**Screening of crystals that contain oxygen for a prescribed density**

This search determines which of 13 crystals that contain oxygen reaches a density of 5.39 g/cm³ within 0.07 g/cm³. The density is obtained with BLYP in Quantum ESPRESSO 7.5, for one candidate per run.

The following table gives the mean atomic mass of every candidate, which is available in advance.

```
candidate	mean atomic mass (u)
ScGaCu2O4 (P-3m1)	38.2
ZnO (rock salt)	40.7
TiGeO4 (Cmmm)	30.7
ZrSiO4 (Cmmm)	30.6
AlGaCu2O4 (P-3m1)	36.0
LaNbSi2O8 (I-4m2)	34.7
LaNbSiGeO8 (I-4m2)	38.4
Al2O3 (R-3c)	20.4
YNbO4 (P-4m2)	41.0
ScNbO4 (P2/c)	33.6
SiO2 (P6_322)	20.0
ZnO (P4_2/mnm)	40.7
SnSiO4 (Cmmm)	35.1
```

Among crystals that contain oxygen, a higher mean atomic mass has mostly gone with a higher density in earlier results. The next candidate is chosen on this basis. Starting with Al2O3, the calculation yields a density of 3.77 g/cm³. The value is too low. TiGeO4, with its higher mean atomic mass of 30.7 u, is calculated next and yields 4.84 g/cm³. Joining the last two results by a straight line gives a mean atomic mass of about 36.0 u for the target. The closest candidate left is AlGaCu2O4, at 36.0 u, which yields 5.34 g/cm³. The value lies within the tolerance around the target of 5.39 g/cm³, so this crystal is the one sought.